Calculations with r2SCAN, performed in VASP, are used to locate the biaxial strain in the (0001) plane at which NiCuSe2 (P3m1) has an in-plane stress of −3.6 GPa, within 0.3 GPa. Calculations are available only at the following settings: -2, -1, +1 and +2 %.

A first calculation at +2 % yields 3.3 GPa.
It is well established that more stretching needs more tensile stress. As the current result was too high, the setting +1 % was the sensible next choice, and it returned 1.6 GPa.
Drawing a straight line through the last two points places the target near −2.1 %. The run is made at −2 %, the nearest possible setting, and returns −3.4 GPa.
That is close enough to the target of −3.6 GPa, so the search stops after three runs.

Taken together, the runs described above are set out in the table that follows, in chronological order.

\begin{tabular}{lr}
\hline
strain (\%) & in-plane stress (GPa) \\
\hline
2 & 3.3 \\
1 & 1.6 \\
-2 & -3.4 \\
\hline
\end{tabular}